Among 12 crystals that contain germanium, I looked for one with an effective hole mass of 1.298 mₑ (within 0.050 mₑ), calculating candidates one by one with PBEsol in the unnamed code.

The table below gives the band gap of the candidates, taken from earlier calculations.

```
candidate       structure  band gap (eV)
Si3GeSn4O16          Immm            1.8
Th2SiGeO8           I-4m2            4.4
Si3Ge2SnN8           C2/m            1.2
Zr3Mn3Ir3SiGe2       Imm2            0.4
Mg4SiGeO8           F-43m            3.9
ZnGeO2               R-3m            0.3
Ca2SiGeN4             I-4            3.7
GeSn3O8              C2/m            0.9
SiGe2SnO8            Imm2            1.8
ZnBeGeSnP4            I-4            1.0
HfGe3O8              Immm            1.6
Cd2Ge2AsP3             C2            0.5
```

As a guide, earlier results for crystals that contain germanium suggest that a larger band gap usually goes with a larger effective hole mass, and candidates are chosen on that basis.

The calculation for Mg4SiGeO8, the first candidate, gives 2.121 mₑ. That is too high, so the next candidate should have a smaller band gap: Si3GeSn4O16, at 1.8 eV. It gave 1.319 mₑ. This crystal is therefore the one that was sought.